Calculations with PBE+D3 in GPAW 26.7.0 are made for one candidate after another, to find which of 9 crystals of three elements has an effective electron mass of 0.34 mₑ within 0.02 mₑ. Structural relaxation had been carried out earlier with PBEsol, not with the method of these calculations.

From earlier calculations, the candidates have the following values of minimum direct gap.

```
candidate         minimum direct gap (eV)
MgCdTe2 (R3m)                        1.37
Zn4SeS3 (Pm)                         1.88
Si3GeO8 (C2)                         4.85
Ca3AsCl3 (Pm-3m)                     1.76
ZnCdTe2 (R3m)                        0.84
Cd4SeS3 (Pm)                         0.98
Si3CO8 (C2)                          6.04
MgZnSe2 (R3m)                        1.67
B2SbAs (R3m)                         1.45
```

For crystals of three elements, previous results indicate that the effective electron mass is mostly larger where the minimum direct gap is larger. Candidates are chosen accordingly.

The search begins with Cd4SeS3. Its effective electron mass is calculated as 0.11 mₑ. This is too low, so a crystal with a larger minimum direct gap is taken next: Zn4SeS3, whose minimum direct gap is 1.88 eV. It gives 0.16 mₑ. The last two results, joined by a straight line, point to a minimum direct gap near 5.12 eV. The closest remaining candidate, Si3GeO8 (4.85 eV), gives 0.60 mₑ. Status: no match. Wanted minimum direct gap: between 1.88 eV and 4.85 eV, as inferred from the results so far and the search rule. Untried candidates in that range: none. Closest result: Zn4SeS3, 0.16 mₑ.